This page records a search among 10 crystals of space group Cmmm for a minimum direct gap of 1.229 eV, with a tolerance of 0.060 eV. Each candidate is calculated in turn with WC in GPAW. The crystal structures were relaxed beforehand with r2SCAN. The following table lists the candidates together with their mean atomic mass, known beforehand.

| candidate | mean atomic mass (u) |
|---|---|
| HfSnO4 | 60.2 |
| TiSnO4 | 38.4 |
| Ta2O5 | 63.1 |
| ZrHf2TiO8 | 52.0 |
| Hf2GeSnO8 | 56.4 |
| ZrSnO4 | 45.7 |
| TiGeO4 | 30.7 |
| SrZn2O3 | 44.4 |
| WTeO6 | 50.9 |
| BiSbO4 | 65.8 |

For crystals of space group Cmmm, previous results suggest that the minimum direct gap is usually larger when the mean atomic mass is higher. This steers the search.

1. The search begins with SrZn2O3, giving 1.297 eV.
2. The result is too high. Choosing a lower mean atomic mass, we take TiSnO4, whose mean atomic mass is 38.4 u, and get 1.535 eV.
3. Against the rule of thumb, TiSnO4 ends up further from the target. The mean atomic mass is therefore only part of the picture, and the search continues. Since the value is too high, a crystal with a lower mean atomic mass comes next. That is TiGeO4, at 30.7 u, and it yields 1.190 eV.

This crystal is the one sought, which ends the search after three runs.